The aim here is to find the biaxial strain in the (100) plane at which SnSiO4 (C2/m) has a strain normal to the plane of 1.339 %, within 0.100 %. The strain normal to the plane was calculated with PBEsol in the unnamed code. The setting can take only the values -2, -1, +1 and +2 %, and no other values were available for the calculations.

A first run at −1 % gives 0.651 %. At this point the value is too low. It is known that a crystal that is stretched in a plane usually gets thinner across it. Following this, we chose −2 %, which gives 1.316 %. The result falls within the tolerance, which completes the search after two runs.